## Lattice parameter c of TaNbAl2O8 (Cm) as a function of share of O replaced by P

The aim is the share of O replaced by P giving TaNbAl2O8 (Cm) a lattice parameter c of 6.69 Å, within 0.03 Å, found by r2SCAN calculations in VASP. Values exist only at 0, 4.17, 6.25 and 12.5 %, with no intermediate settings.

Run one, at 12.5 %, gives 7.14 Å. The next run uses 4.17 % and gives 6.58 Å. It lies on the only remaining side, because the first run, at an extreme setting, was too high. A linear estimate places the target at about 5.8 %. The run at the nearest setting, 6.25 %, yields 6.67 Å. The target of 6.69 Å is thus met within the tolerance.